### Search over thickness of a film with (100) faces for a target work function in IrW (Pmma)

We search for the thickness of a film with (100) faces at which the work function of IrW (Pmma) reaches 4.87 eV within 0.01 eV, using LDA calculations in SIESTA. Before computing these values, we optimize the structures with r2SCAN. The available settings are limited to 6.7, 8.9, 11.1 and 13.3 Å.

The first run, at 13.3 Å, gives 4.84 eV. The result at the extreme setting lies below the target, which leaves settings on a single side. Of these, 8.9 Å is the next to run, and it returns 4.88 eV. This lies within the tolerance of the target, and the search ends here.